The question is which of 14 crystals that contain tellurium has a volume per atom equal to 13.1 Å³ to within 0.9 Å³. Candidates are calculated one after another with PET-OMAD-S, using UPET 0.3.1. Each candidate is listed with its mean atomic mass, which does not need to be calculated.

```
candidate	structure	mean atomic mass (u)
CuBiTe2	R-3m	131.93
Zn5TeSe2S2	Imm2	67.66
Mg2TeSe	Cm	63.80
Cs2HgSnTe4	I-42m	136.94
SrTe2C2N2	C2/c	56.41
Zn2Pb2TeSe3	Pm	113.71
Sb4Te3Se3	P-1	110.68
Li2Zn3Te4	P-43m	80.05
Pb6Te2Se3S	Pm	147.28
CrWMoTeSe12	P4	87.94
CrWMoTeO12	P4	40.71
Cs4SnTe2S2	Cmm2	107.74
Cd5Hg3Te8	Pm	136.54
ScRh6Te2C2	Pm	85.60
```

For crystals that contain tellurium, earlier results indicate that mean atomic mass and volume per atom mostly rise together: a higher mean atomic mass goes with a larger volume per atom. This relation is used to select candidates. Run 1, ScRh6Te2C2: 15.1 Å³. Since the value exceeds the target, the search moves to a lower mean atomic mass. Li2Zn3Te4, at 80.05 u, gives 26.0 Å³. For Li2Zn3Te4, the deviation from the target increased, against the expected tendency. This shows that mean atomic mass is not the only factor. The search proceeds. To lower the result, SrTe2C2N2 is chosen, whose mean atomic mass is lower (56.41 u). Its value is 23.0 Å³. Above target. Selecting a lower mean atomic mass: CrWMoTeO12, mean atomic mass 40.71 u, result 12.9 Å³. The search is complete: the crystal sought has been identified after four runs.